We look for the strain along [010] under uniaxial stress that gives Ba2Bi2Se3O2 (C2/m) a band gap of 1.15 eV, to within 0.01 eV. Each run is a PBE calculation in CP2K. Structure relaxation was done separately, with PBEsol. Each run must use one of the listed settings. These are -1.5, -0.75, 0, +0.75 and +1.5 %.

We start at 0 %. The result is 1.28 eV. Too high, then. With one run, the direction is not yet clear. We try +0.75 % next and get 1.22 eV. Next comes a linear estimate. The last two runs point to about +1.62 %. At +1.5 %, the closest setting, the result is 1.15 eV. That is close enough to 1.15 eV. The search stops after three runs.